At what biaxial strain in the (100) plane does the strain normal to the plane of Cd4Te3Se (Cm) equal 1.9 % to within 0.2 %? This is determined by r2SCAN calculations in VASP 6.6.1. Only the settings -2.4, -1.2, +1.2 and +2.4 % can be computed.

The first run, at +1.2 %, gives -1.0 %. It is known that a crystal that is stretched in a plane usually gets thinner across it. With the present value too low, the next run uses -2.4 % and gives 1.9 %. With this result the target of 1.9 % is reached within the tolerance, and the search stops.